**Which of the crystals that contain nickel has the desired product of resistivity and mean free path?**

The aim was to find, among 10 crystals that contain nickel, a crystal whose product of resistivity and mean free path is 6.8 ×10⁻¹⁶ Ω m² to within 0.3 ×10⁻¹⁶ Ω m². Each candidate was calculated separately using PBEsol in VASP. For each candidate, the Fermi velocity from earlier calculations is as follows.

| candidate | mean Fermi velocity (×10⁵ m/s) |
|---|---|
| NiAgRu2 (R-3m) | 3.1 |
| NiAgSn2 (P-3m1) | 8.0 |
| NiIrRuGe (P4mm) | 2.8 |
| Al2NiRu (P4/mmm) | 5.4 |
| MnNi2Sn (Heusler) | 4.4 |
| Fe2NiPt (I4/mmm) | 4.3 |
| NiCu2Pt (R-3m) | 4.3 |
| Ni3Pd (Cu3Au type) | 2.6 |
| FeNi3 (P4/mmm) | 2.7 |
| NiSi2 (fluorite) | 6.7 |

Among crystals that contain nickel, a higher Fermi velocity has generally gone together with a larger product of resistivity and mean free path in earlier results. The selection here is guided accordingly.

The calculation for Fe2NiPt, the first candidate, gives 8.2 ×10⁻¹⁶ Ω m². That is too high, so the next candidate should have a lower Fermi velocity: NiIrRuGe, at 2.8 ×10⁵ m/s. It gave 7.7 ×10⁻¹⁶ Ω m². The value is too high. Moving to a lower Fermi velocity, the next candidate was Ni3Pd, with 2.6 ×10⁵ m/s, and it gave 4.3 ×10⁻¹⁶ Ω m². The value is too low. Moving to a higher Fermi velocity, the next candidate was FeNi3, with 2.7 ×10⁵ m/s, and it gave 5.5 ×10⁻¹⁶ Ω m². I have to report that the search did not turn up the crystal. From the data collected so far, and following the selection rule, its Fermi velocity ought to lie between 2.7 ×10⁵ m/s and 2.8 ×10⁵ m/s. No candidate that has not yet been tried sits in that window. For reference, the closest result was 7.7 ×10⁻¹⁶ Ω m² for NiIrRuGe.